The task is to find a band gap of 0.9 eV, within 0.1 eV, among 9 crystals of 5 elements. Candidates are calculated one at a time using PBE in SIESTA.

Earlier calculations give the mean nearest-neighbour distance of each candidate:

```
candidate	structure	mean nearest-neighbour distance (Å)
BaNbCrPbO6	F-43m	2.18
ZrHfNb3CN4	Imm2	2.23
Mg3Zn3Hg2Se4S4	P1	2.47
NaCaSiHO4	P2_1	1.64
YAl2Ga2InN6	Cm	1.97
SrCaZrSnO6	P4/mmm	2.22
BaHfTiSnO6	F-43m	2.18
Al4GaIn2As6P	Cm	2.49
Cu2As2TeSe2S3	Cm	2.39
```

Candidates are chosen using a trend seen in earlier results for crystals of 5 elements. Those with a larger mean nearest-neighbour distance mostly show a smaller band gap.

1. The calculation for YAl2Ga2InN6, the first candidate, yields a band gap of 1.5 eV.
2. To bring the value down, the next candidate has a larger mean nearest-neighbour distance. This is BaNbCrPbO6 at 2.18 Å, giving 0.9 eV.

The result is close enough to 0.9 eV, and this crystal completes the search.